At which isotropic strain does the width of the top valence band of NaCl (rock salt) reach 0.72 eV, within 0.01 eV? We answer this with calculations using PBEsol in the unnamed code. Runs are available at -3, -2.5, -2, -1.5, -1, -0.5, 0, +0.5, +1, +1.5, +2 and +3 % and at no other settings.

A first calculation at +1 % yields 0.76 eV.

The value is above the target, but a single run does not show the direction. A second run at +2 % gives 0.72 eV.

This is within the tolerance of the target, so the search ends here after two runs.